**Finding the share of Al replaced by Y that gives Al2O3 (R-3c) the wanted formation energy**

To find out at which share of Al replaced by Y the formation energy of Al2O3 (R-3c) equals -3.2140 eV/atom within 0.0200 eV/atom, a series of MACE-MPA-0 runs was made in MACE. Keep in mind that results exist only at 0, 25, 50, 75 and 100 %.

We start at 50 %, which gives -3.4337 eV/atom. That is too low, and one run doesn't show which way to go, so a second run follows at 0 %. It gives -3.1694 eV/atom.

The target lies between the results at 0 % and 50 %, so the next run is at 25 %, in between. It gives -3.2163 eV/atom. That result is within the tolerance, which ends the search. An interpolation between the runs puts the exact value of -3.2140 eV/atom at about 23.8 %.